### A search over biaxial strain in the (0001) plane for a chosen density of SiC (P3m1)

For SiC (P3m1), the question was at which biaxial strain in the (0001) plane its density would equal 3.467 g/cm³, to within 0.008 g/cm³. Runs with Tersoff in LAMMPS were made to answer it. The calculations were restricted to the settings -2.4, -1.2, 0, +1.2 and +2.4 %, and no other values were accessible.

Starting at 0 %, the first result was 3.398 g/cm³. Because stretching a crystal usually lowers its density, and the value obtained so far was too low, the appropriate next setting was -2.4 %. It gave 3.483 g/cm³.

The results at -2.4 % and 0 % bracketed the target, and a run at -1.2 %, between them, gave 3.463 g/cm³. This met the target within the tolerance, which concluded the search. Between the runs, an interpolation gave about -1.44 % as the setting for exactly 3.467 g/cm³.

All runs described above are listed below in the order in which they were carried out.

| strain (%) | density (g/cm³) |
|---|---|
| 0 | 3.398 |
| -2.4 | 3.483 |
| -1.2 | 3.463 |